Runs with PBE in the unnamed code are used to find the pressure at which the band gap of InGaZnO4 (R3m) equals 1.42 eV within 0.02 eV. Calculations are available only at the following settings: 0, 0.9, 2.1, 9, 15 and 22.5 GPa.

A first calculation at 0 GPa yields 1.11 eV. The opening run took the outermost setting and fell short of the target. This leaves a single direction open. Moving to 0.9 GPa gives 1.14 eV.

Drawing a straight line through the last two results puts the target near 9.30 GPa. At the nearest setting, 9 GPa, the result is 1.32 eV. The linear estimate from the last two runs is about 13.50 GPa. We take 15 GPa, the nearest setting available, and obtain 1.43 eV. That falls within the tolerance, which ends the search. It took four runs in total.